**Density of Rh2O3 (R-3c) as a function of biaxial strain in the (10-10) plane**

The aim is to find the biaxial strain in the (10-10) plane at which the density of Rh2O3 (R-3c) reaches 7.79 g/cm³, within 0.01 g/cm³. This is determined with PBE calculations in Quantum ESPRESSO. Runs are available at -1.5, -0.75, 0, +0.75 and +1.5 % and at no intermediate or further settings.

A first run at 0 % results in 7.74 g/cm³. So far the result is too low. From physics, stretching a crystal usually lowers its density. Accordingly, −1.5 % was run next, and it gave 7.85 g/cm³.

The straight line through the two most recent results crosses the target at about −0.68 %. At −0.75 %, the nearest setting available, the result is 7.79 g/cm³. The result is within the tolerance, which ends the search. In total, three runs were needed.